**Searching crystals that contain sulfur for a target density**

We are looking among 12 crystals that contain sulfur for one with a density of 5.782 g/cm³, give or take 0.200 g/cm³. Candidates are calculated one by one with PET-MAD-S 1.6 in UPET 0.3.1. We already have the mean atomic mass for all candidates, as shown in the table.

```
candidate	structure	mean atomic mass (u)
Sn2Pb4TeSe2S3	Cm	120.7
Pb8Te4SeS3	I4/mmm	146.4
SnSb2Te2S2	I-4m2	97.4
Ag2SeC2SN2	Pm	47.4
AlGaAg2S4	Ama2	55.1
Zn3Cd3Te4SeS	P1	96.2
LaSF	P4/nmm	63.3
MgZn7Se2S6	P3m1	52.0
MgZnS2	P3m1	38.5
Zn3Cd2SeS4	Cm	62.8
Pb12TeSeS10	C2/m	125.6
CdCu2GeS4	I-42m	55.0
```

Among crystals that contain sulfur, those with a higher mean atomic mass mostly have a higher density as well, judging by earlier results. That shapes which candidate we try. Starting with CdCu2GeS4, we get a density of 4.622 g/cm³. That is too low, so we move to a crystal with a higher mean atomic mass: Zn3Cd3Te4SeS, at 96.2 u. It gives 5.511 g/cm³. A linear estimate from the last two points lands at about 108.8 u for mean atomic mass. The closest remaining candidate is SnSb2Te2S2 (97.4 u), which gives 5.690 g/cm³. The search is done, since this crystal is the match. Total: three runs.